A search among crystals of three elements for a given minimum direct gap

One of 13 crystals of three elements with a minimum direct gap of 5.67 eV, within a tolerance of 0.20 eV, is sought. The candidates are calculated in turn with HSEsol, using VASP. The geometries had been obtained in advance by relaxation with PBE. Values of the mean atomic mass, known beforehand for every candidate, are collected in the following table.

```
candidate,structure,mean atomic mass (u)
TiGe2O6,C222,32.12
InAlSb2,P-4m2,96.33
HfTiO4,P-42_1m,48.39
In3BN4,P3m1,51.41
ZrTiO4,P2/c,33.85
Si2SnO6,C222,30.10
SnSiO4,P2,35.13
Y2InN3,P-3m1,55.78
Tl2BrCl,P4mm,131.03
La2TeS2,P-3m1,93.91
GaAlAs2,P-4m2,61.64
ScAl3O6,P-3m1,22.19
AlGa2N3,P-3m1,34.74
```

Among crystals of three elements, earlier results indicate that the minimum direct gap is mostly smaller where the mean atomic mass is higher. The candidates are selected with this in mind.

For the first candidate, Y2InN3, the calculation gives 1.89 eV.

A crystal with a lower mean atomic mass is needed because the last value is too low. The choice falls on ScAl3O6 (mean atomic mass 22.19 u), which gives 5.76 eV.

With this, the crystal that was sought has been found.